## Search among crystals of four elements for a set Debye temperature

This entry records a search among 12 crystals of four elements for one with a Debye temperature of 373.7 K, within 10.0 K. Candidates are calculated one after another with HSE06, using the unnamed code.

The candidates are listed below with their mean atomic mass, which is already known.

| candidate | mean atomic mass (u) |
|---|---|
| AlNiCuIr (Pmmm) | 85 |
| MgSn3C4N8 (R-3m) | 34 |
| Y2TaAs3O (Immm) | 86 |
| Ba2AlRuO6 (Fm-3m) | 50 |
| Ca2AuBrO2 (R-3m) | 65 |
| InNiAuSn (P3m1) | 122 |
| Ti4NiPt3Ge4 (P-43m) | 94 |
| ZrTa2SiC4 (P3m1) | 66 |
| Ti2NiPtGe2 (P-4m2) | 82 |
| Al3CuP2S2 (P-4m2) | 34 |
| Zr3HfCN3 (Pm-3m) | 63 |
| Al4CoNi2Cu (Pmmm) | 43 |

In earlier results for crystals of four elements, those with a higher mean atomic mass have mostly had a lower Debye temperature. This trend, which holds for crystals of four elements, is used to guide the choice. ZrTa2SiC4 is tried first and gives 386.9 K. As the result is too high, the search moves to a higher mean atomic mass, choosing Ti2NiPtGe2 (82 u). This gives 406.5 K. Against expectation, the value for Ti2NiPtGe2 is further from the target, so the mean atomic mass is only part of the picture. As the result is too high, the search moves to a higher mean atomic mass, choosing AlNiCuIr (85 u). This gives 404.2 K. Since this lies above the target, the next candidate is Ti4NiPt3Ge4, with a higher mean atomic mass of 94 u. It gives 373.3 K. With this result the crystal sought has been found, and the search ends.